# Screening of crystals that contain selenium for a chosen formation energy

Calculations with MACE-MPA-0+D3(BJ) (MACE) were run on one candidate after the other to find which of 12 crystals that contain selenium has a formation energy of -0.5882 eV/atom, with a tolerance of 0.0400 eV/atom.

Each candidate's mean atomic mass, known before the search, is shown below.

| candidate | structure | mean atomic mass (u) |
|---|---|---|
| HfSe2 | Pca2_1 | 112 |
| NaHSeO4 | P2_1/c | 24 |
| Ag2HgSiTe3Se | Cm | 113 |
| In4TeSeS2 | P3m1 | 91 |
| SiSn4Se10 | P-3m1 | 86 |
| Zn4TeSe3 | Cm | 78 |
| Cd4Te3Se | Pm | 114 |
| ZnCd4TeSe4 | R3m | 96 |
| HfSnSe2S2 | Pm | 87 |
| LiPSe2 | Cm | 49 |
| Hg5Te3Se2 | Cm | 154 |
| CuBiSeCl2 | Cmcm | 84 |

In earlier results for crystals that contain selenium, a higher mean atomic mass usually came with a higher formation energy. Candidates were selected with this in mind.

To begin, SiSn4Se10 is taken, giving a formation energy of -0.3740 eV/atom.

The value lies above the target. The search therefore moves to Zn4TeSe3, whose mean atomic mass of 78 u is lower, and obtains -0.5957 eV/atom.

Hence this crystal is the one being looked for, and no further candidates need to be examined.